Which of these 14 crystals of the CsCl type has an elastic constant C12 of 106 GPa, within 6 GPa? The elastic constant C12 is calculated with PET-OMat-S in UPET, one candidate at a time. The mean nearest-neighbour distance of each candidate comes from earlier calculations and is collected in the following table.

| candidate | mean nearest-neighbour distance (Å) |
|---|---|
| NbCu | 2.71 |
| CuRu | 2.56 |
| PtGe | 2.77 |
| LiAg | 2.76 |
| YCu | 3.01 |
| FeCo | 2.46 |
| CuPd | 2.61 |
| NbW | 2.81 |
| CoSn | 2.73 |
| GaNi | 2.52 |
| FeRh | 2.60 |
| YHg | 3.23 |
| BaHg | 3.66 |
| CaAg | 3.22 |

Earlier results for crystals of the CsCl type show that those with a larger mean nearest-neighbour distance mostly have a lower elastic constant C12, which helps guide the choice.

Starting with LiAg, the calculation gives 38 GPa. That is below the target. Next comes GaNi, with a smaller mean nearest-neighbour distance of 2.52 Å, and it gives 136 GPa. A linear estimate based on the last two results gives a mean nearest-neighbour distance of about 2.59 Å. Since FeRh is nearest among those left, at 2.60 Å, it is calculated next and gives 180 GPa. The result for FeRh moved away from the target, against the rule of thumb, so the mean nearest-neighbour distance is not all that counts. The search goes on. To bring the value down, a crystal with a larger mean nearest-neighbour distance is needed. CoSn, with a mean nearest-neighbour distance of 2.73 Å, gives 104 GPa. That is close enough to 106 GPa, which makes this the crystal the search was after.